At which biaxial strain in the (0001) plane does the mean nearest-neighbour distance of BAs (P6_3/mmc) come to 1.963 Å, within 0.002 Å? This is answered with calculations using r2SCAN+rVV10 in VASP. At settings other than -1, -0.5, 0, +0.5 and +1 %, no runs could be done.

The search begins at 0 %, and the result there is 1.944 Å.

Up to this point the value was too low. It is known that stretching a crystal usually moves its atoms apart, so the search moved to +1 % and obtained 1.964 Å. The result lies close enough to 1.963 Å to count as a match, and the search stopped here.